The question is at which pressure the lattice parameter c of AlBPN (P3m1) comes to 5.2456 Å to within 0.0040 Å. It is answered by calculations with PBEsol in CP2K 2026.2. No setting other than 0, 2, 4 and 8 GPa can be used in the runs.

Starting at 0 GPa, the calculation yields 5.3236 Å.
At this stage the result is too high, and pressure usually shortens the lattice parameters. Setting 4 GPa is therefore run next. It gives 5.2828 Å.
On a linear estimate the target lies at about 7.6 GPa. Of the settings available, 8 GPa is nearest. It gives 5.2458 Å.
This meets the target of 5.2456 Å: at 8 GPa the result is 5.2458 Å, after three runs in all.